Screening crystals that contain sulfur by band gap

For 11 crystals that contain sulfur, a band gap of 3.369 eV is sought, within 0.100 eV. One candidate at a time is calculated, using G0W0@r2SCAN in VASP 6.6.1. Before these calculations, the structures had been relaxed with PBEsol. The mean atomic mass of each candidate is available beforehand. It is shown here.

```
candidate   structure  mean atomic mass (u)
NaHS           Pmc2_1                    19
Be2Cd3Se4S      I-4m2                    70
Al2Ag2S3O          C2                    48
ZnHgSeS          P3m1                    94
MgS          wurtzite                    28
CdS          wurtzite                    72
Zn3Be2Se4S      I-4m2                    56
MgZnS2           P3m1                    38
Ca2MgS3          Immm                    33
KHS            Pmc2_1                    24
Mg2Zn3CdS6       P31m                    46
```

For crystals that contain sulfur, earlier results indicate that a higher mean atomic mass mostly goes with a smaller band gap. The candidates are chosen with this in mind.

The first candidate is ZnHgSeS. Its band gap comes out as 1.168 eV. This is too low. So a crystal with a lower mean atomic mass is taken next: Be2Cd3Se4S, with 70 u. It gives 2.185 eV. The result is too low. A lower mean atomic mass is therefore sought. Zn3Be2Se4S is chosen (56 u), and it gives 3.349 eV. The crystal sought has therefore been found.